For TiSiC2 (P3m1), we search for the biaxial strain in the (0001) plane that brings the density to 3.63 g/cm³, accepting any result within 0.01 g/cm³. All runs use PBEsol in Quantum ESPRESSO. Runs are available at -0.8, 0, +0.8 and +1.6 % and at no other settings.

The first run, at 0 %, gives 3.59 g/cm³. The value obtained so far is too low. Since stretching a crystal usually lowers its density, the next run uses -0.8 %, which gives 3.63 g/cm³. With this result inside the tolerance, we stop after two runs.